Which biaxial strain in the (010) plane gives TiNbO4 (Pnc2) a mean nearest-neighbour distance of 1.945 Å within 0.001 Å? Runs with PBEsol in VASP 6.6.1 answer this. Calculations can be run at -1, -0.5, 0, +0.5 and +1 % and at no other settings.

Run 1 at 0 %: 1.940 Å. The value so far is too low. Since stretching a crystal usually moves its atoms apart, the next setting is +1 %, which gives 1.946 Å. That matches 1.945 Å within tolerance, and the search stops here, after two runs.